For TaNbAsP (Pmm2), we search for the biaxial strain in the (001) plane that brings the mean nearest-neighbour distance to 2.557 Å, accepting any result within 0.001 Å. All runs use MACE-MPA-0 in MACE 0.3.16. Runs are available at -1.5, -0.75, 0, +0.75 and +1.5 % and at no other settings.

A first calculation at -0.75 % returns 2.550 Å.

The value obtained so far is too low. Since stretching a crystal usually moves its atoms apart, the next run uses 0 %, which gives 2.557 Å. With this result inside the tolerance, we stop after two runs.